## Exercise: tuning the effective electron mass of AlInAs2 (P-4m2) through the pressure

The task is to find the pressure that brings the effective electron mass of AlInAs2 (P-4m2) to 0.151 mₑ, within 0.010 mₑ. Each run is a calculation with LAK in VASP. Only the settings 0, 2, 4, 6 and 8 GPa are available for the calculations.

We begin at 0 GPa. The result is 0.092 mₑ. A first result below the target at the outermost setting leaves only one direction open. The search therefore turns to 4 GPa and finds 0.122 mₑ.

A linear estimate from the last two runs gives about 7.9 GPa. The nearest setting we can use is 8 GPa. There the value is 0.346 mₑ. The results at 4 GPa and 8 GPa bracket the target. The next run is at 6 GPa, between the two. This gives 0.146 mₑ. That completes the search. The answer is 6 GPa, with a value of 0.146 mₑ, after four runs.

The table below lists all runs described above. They appear in the order in which they were made.

```json
[
  {"pressure (GPa)": 0, "electron mass (mₑ)": 0.092},
  {"pressure (GPa)": 4, "electron mass (mₑ)": 0.122},
  {"pressure (GPa)": 8, "electron mass (mₑ)": 0.346},
  {"pressure (GPa)": 6, "electron mass (mₑ)": 0.146}
]
```